# Finding the strain along [111] under uniaxial stress at which BAs (zinc blende) reaches a target band gap

For BAs (zinc blende), the strain along [111] under uniaxial stress is sought at which the band gap comes to 1.654 eV, with a tolerance of 0.010 eV. Each run is a GLLB-SC calculation in GPAW 26.7.0. All calculations start from structures relaxed beforehand with PBEsol. Calculations are available only at 0, +1.2, +2.4 and +3.6 %.

At 0 %, the starting point, the value is 1.726 eV. A value that is too high at the extreme setting of the range leaves only one direction open. The search continued with +1.2 % and obtained 1.684 eV. From a linear estimate through the last two points, the target lies at about +2.1 %. The next run therefore uses +2.4 % and gives 1.630 eV. The search ends without a suitable setting. The target 1.654 eV lies between the results for the neighbouring settings +1.2 % and +2.4 %, but neither falls within the tolerance. The closest is +2.4 %, with 1.630 eV, and a straight line between the two results reaches the target at about +1.9 %.